**Matching a required volume per atom within a set of crystals of 5 elements**

This search targets a volume per atom of 14.12 Å³ (within 0.50 Å³) among 12 crystals of 5 elements. I calculate candidates one by one with MACE-MPA-0 in MACE. The following table lists the mean atomic mass of all candidates, which is known beforehand.

| candidate | mean atomic mass (u) |
|---|---|
| Cr3Ag2TeSeS5 (P3) | 62 |
| HfTi2Nb3C5N (Cm) | 52 |
| KLaRuSnO6 (F-43m) | 49 |
| GeSnBi2Sb2S8 (P2) | 79 |
| KLiNbBiO6 (R3) | 44 |
| SrZrTiPbO6 (P4mm) | 53 |
| ZrTiSiSnO8 (P-1) | 34 |
| AlGaIn2S5O (Cm) | 50 |
| BaCaYTaO6 (F-43m) | 54 |
| Cu2HgSnSe2S2 (Fmm2) | 84 |
| Zr2HfMoC2N2 (Cm) | 64 |
| LaLuScAlO6 (R3) | 48 |

Earlier results for crystals of 5 elements show that those with a higher mean atomic mass mostly have a larger volume per atom. I use this trend to guide the choice of the next candidate.

1. KLaRuSnO6 is calculated first and gives 13.17 Å³.
2. The result falls short of the target. I therefore choose HfTi2Nb3C5N, whose mean atomic mass is higher at 52 u, and obtain 11.08 Å³.
3. HfTi2Nb3C5N does not follow the rule of thumb, indicating that factors other than the mean atomic mass also count. With the result below the target, I move to Cr3Ag2TeSeS5, whose mean atomic mass of 62 u is higher. The calculation gives 18.01 Å³.
4. A straight line through the last two results puts the target at a mean atomic mass of about 56 u. Of the remaining candidates, BaCaYTaO6 (54 u) comes closest and gives 15.09 Å³.
5. With the result above the target, I move to SrZrTiPbO6, whose mean atomic mass of 53 u is lower. The calculation gives 13.87 Å³.

I therefore take this crystal as the one I was looking for, since its result meets the target within the tolerance. In total I made five runs.